## Adjusting the share of Ta replaced by Ti to set the lattice parameter a of TaC (rock salt)

For TaC (rock salt), we searched for the share of Ta replaced by Ti yielding a lattice parameter a of 3.1248 Å within 0.0050 Å, with each run calculated at the MACE-MPA-0 level in MACE 0.3.16. Runs can be carried out only at 0, 33.3, 66.7 and 100 %, with no intermediate settings.

We began at 100 %, which yields 3.0635 Å. With the first run placed at one end of the range of settings and its result too low, all remaining candidates lie on a single side. Among them, 33.3 % comes next, and it gives 3.1260 Å. The result lies close enough to 3.1248 Å to fall within the tolerance, and no further runs are needed.